### Finding the share of Ta replaced by Nb that gives Ta (bcc) a target density

At which share of Ta replaced by Nb does the density of Ta (bcc) come to 14.73 g/cm³, within 0.40 g/cm³? We answer this with calculations using PBEsol in GPAW. The setup permits runs at 0, 25, 50, 75 and 100 %. No intermediate or further settings enter the calculation.

The first run, at 0 %, gives 16.98 g/cm³. With the first setting at the edge of the range and its value too high, the search has only one direction to go. It proceeds to 25 %, which gives 14.97 g/cm³. The value falls within the tolerance. We stop the search.